Searching crystals that contain germanium for a target band gap

Which of 8 crystals that contain germanium has a band gap of 5.215 eV, within 0.070 eV? The band gap is calculated for one candidate at a time with TPSS in VASP. All calculations start from structures relaxed with r2SCAN.

The mean atomic mass of each candidate is listed below. These values are already known.

```json
[
  {"candidate": "Ge5C (I-4m2)", "mean atomic mass (u)": 62.5},
  {"candidate": "Ta2WSi4Ge (Pmm2)", "mean atomic mass (u)": 91.3},
  {"candidate": "MgZnGeSb2 (P-6m2)", "mean atomic mass (u)": 81.2},
  {"candidate": "Si3GeO8 (C2)", "mean atomic mass (u)": 23.7},
  {"candidate": "Si3Ge5 (P-43m)", "mean atomic mass (u)": 55.9},
  {"candidate": "Co4PtGe (P-6m2)", "mean atomic mass (u)": 83.9},
  {"candidate": "Si4GeSn (C222_1)", "mean atomic mass (u)": 50.6},
  {"candidate": "ZnGa2GeN4 (I-42m)", "mean atomic mass (u)": 41.7}
]
```

In crystals that contain germanium, mean atomic mass and band gap mostly move in opposite directions, according to earlier results. So a higher mean atomic mass points to a smaller band gap. This guides the choice. The search starts with Si4GeSn. The result is 0.462 eV. The result is below the target, so a crystal with a lower mean atomic mass comes next. This is Si3GeO8, with 23.7 u. Its result is 5.188 eV. Its value meets the target of 5.215 eV. This is the crystal that was looked for.